### Selection of crystals of the CsCl type by lattice parameter a

The aim was to find which of 11 crystals of the CsCl type had a lattice parameter a of 3.493 Å, within 0.020 Å. The lattice parameter a was calculated for one candidate at a time with MACE-MPA-0 in MACE 0.3.16.

Each candidate's mean atomic mass was known beforehand, as listed here.

```
candidate  mean atomic mass (u)
LaZn                        102
MgCd                         68
TlI                         166
ScCu                         54
TaMo                        138
SmCd                        131
CdAu                        155
HgTe                        164
MnSi                         42
LiZr                         49
YAu                         143
```

The choice of the next candidate was guided by earlier results for crystals of the CsCl type: in these, a higher mean atomic mass was mostly found together with a larger lattice parameter a. First, SmCd was calculated, giving 3.819 Å. The result was above the target, and the next candidate was chosen with a lower mean atomic mass. This was LaZn (102 u), which gave 3.763 Å. This was too high, so a crystal with a lower mean atomic mass came next: MgCd, with a mean atomic mass of 68 u. It gave 3.500 Å. With this, the crystal matching 3.493 Å had been found, after three runs.